The task is to find, among 14 films that contain sodium, a crystal with a band gap of 1.03 eV within 0.20 eV. We calculate one candidate after another with r2SCAN, using the unnamed code.

Earlier calculations give the mean nearest-neighbour distance of each candidate, as listed below.

```
candidate	crystal structure	film	mean nearest-neighbour distance (Å)
CsNaNF(100)	–	7 Å, Na at the surface	2.2290
NaSnP(11-20)	P6_3mc	5.9 Å	2.6333
NaAgCl2(001)	–	11 Å, Na at the surface	2.7539
NaCdSb(010)	Pnma	4.7 Å	2.8947
NaBiO3(11-20)	R-3	5.6 Å	2.0826
NaCrS2(11-20)	R-3m	8.8 Å	2.4614
NaMgF3(001)	Pnma	8.0 Å	2.0067
KNa2AsO4(100)	I-42m	14.3 Å	1.9612
NaIO4(001)	I4_1/a	8.5 Å	1.8888
NaPb3(111)	Cu3Au type	11.2 Å	3.3109
NaLiCl2(11-20)	R-3m	5.6 Å	2.5395
KNa2SbS4(001)	I-42m	3.9 Å	2.5887
Na2HfZnO4(010)	C2/m	6.3 Å	2.0622
Na3Bi(110)	Fm-3m	16.1 Å	3.1768
```

Earlier results for films that contain sodium show that those with a larger mean nearest-neighbour distance mostly have a smaller band gap. I use this to guide the choice.

We begin the search with KNa2SbS4(001). Its band gap comes out as 2.85 eV. With the result above the target, we turn to a larger mean nearest-neighbour distance. The candidate NaCdSb(010) has a mean nearest-neighbour distance of 2.8947 Å and gives 0.90 eV. That is close enough to 1.03 eV, and the search ends with this crystal.